Here it is shown how one of 13 point defects in crystals that contain aluminium can be found with a change in volume per atom within 0.20 % of −1.84 %. Each calculation is made with GFN1-xTB in tblite and covers a single candidate.

Before the search is started, the known values of distance to the site's neighbours for the candidates are listed, taken from earlier calculations.

| candidate | crystal structure | defect | mean distance to neighbours (Å) |
|---|---|---|---|
| Al4Ga2AsP5 | Cm | Pb-doped, cell of 36 atoms | 2.7365 |
| GaAlP2 | Cm | Ge-doped, cell of 24 atoms | 2.5259 |
| Al2Ga3SbAs4 | R3m | Pb-doped, cell of 30 atoms | 2.8014 |
| AlIn4As2P3 | R3m | 25% Zn | 2.5284 |
| Al3BAs2P2 | P3m1 | Pb-doped, cell of 32 atoms | 2.5890 |
| Al4Ga3As7 | R3m | Sn-doped, cell of 42 atoms | 2.6868 |
| Al3As2P | I-4m2 | Be-doped, cell of 30 atoms | 2.3121 |
| AlGa2As2P | Pm | N-doped, cell of 24 atoms | 2.1568 |
| AlGaInP3 | P3m1 | S-doped, cell of 24 atoms | 2.5733 |
| Al3Ga4As7 | Cm | Se-doped, cell of 28 atoms | 2.4929 |
| Ga3AlAs4 | P-42m | Ge-doped, −1.2% biaxial strain in the (001) plane, cell of 32 atoms | 2.5779 |
| Al2GaIn4P7 | R3m | 25% Zn | 2.5693 |
| Al4AsP3 | Amm2 | C-doped, −1.2% biaxial strain in the (001) plane, cell of 32 atoms | 2.0846 |

In earlier results for point defects in crystals that contain aluminium, crystals with a larger distance to the site's neighbours mostly showed a larger change in volume per atom. Candidates are therefore picked with this trend in mind. First, S-doped AlGaInP3 is calculated, and a value of 1.15 % is found. The value is too high. The next candidate is therefore Be-doped Al3As2P, whose distance to the site's neighbours of 2.3121 Å is smaller, and −1.92 % is found for it. This crystal is therefore the one that was looked for, and the search is complete.